Among 13 films with (001) faces, one is sought whose electron affinity equals 3.569 eV within 0.100 eV. The candidates are calculated one after the other with PBEsol in VASP. The band gap of each candidate is known from earlier calculations and is listed below.

| candidate | crystal structure | film | band gap (eV) |
|---|---|---|---|
| Na5Br2Cl3(001) | C2/m | 12.8 Å | 4.484 |
| MgTi2O5(001) | Cmcm | 5.0 Å | 2.745 |
| AlH3(001) | Pnnm | 8.6 Å | 2.091 |
| LaScO3(001) | Pnma | 11.3 Å | 3.632 |
| ScNbO4(001) | P2/c | 10.1 Å | 3.055 |
| Sb3N5(001) | Cmcm | 15.6 Å | 0.248 |
| Sr4H7F(001) | – | 14 Å, F at the surface | 2.985 |
| CsBSe3(001) | P2_1/c | 5.9 Å | 1.616 |
| BeO(001) | P4_2/mnm | 10.8 Å | 5.507 |
| LaGaO3(001) | Pnma | 5.5 Å | 2.507 |
| NaSbO2(001) | C2/c | 8.7 Å | 1.735 |
| Zr2N2O(001) | Pnma | 12.6 Å | 1.110 |
| NaReO4(001) | I4_1/a | 8.7 Å | 3.501 |

The choice is guided by earlier results for films with (001) faces: where the band gap is larger, the electron affinity mostly takes a smaller value.

1. The first candidate is Sb3N5(001), whose electron affinity comes out as 5.509 eV.
2. The value is too high. Taking LaGaO3(001) next, whose band gap is 2.507 eV and thus larger, gives 2.929 eV.
3. The last two results, joined by a straight line, point to a band gap of about 1.947 eV. The nearest candidate left is AlH3(001) (2.091 eV), which gives 3.577 eV.

This crystal therefore satisfies the condition, and the search ends after three runs.